Finding the biaxial strain in the (001) plane at which CsCuO2 (Cmcm) reaches a chosen density

Using VASP with PBEsol, several runs were made to find the biaxial strain in the (001) plane at which CsCuO2 (Cmcm) has a density of 4.47 g/cm³, allowing a difference of 0.01 g/cm³. No settings other than -1.5, -0.75, 0, +0.75 and +1.5 % can be used in the calculations.

At 0 %, the first calculation gives 4.41 g/cm³. Because stretching a crystal usually lowers its density, and the value at this point is too low, it makes sense to move to -1.5 %. This run gave 4.53 g/cm³. A linear estimate from the last two runs gives about -0.75 %. The next run is therefore made at -0.75 %, the nearest available setting, and gives 4.47 g/cm³. The result is within the tolerance, so the search is complete after three runs.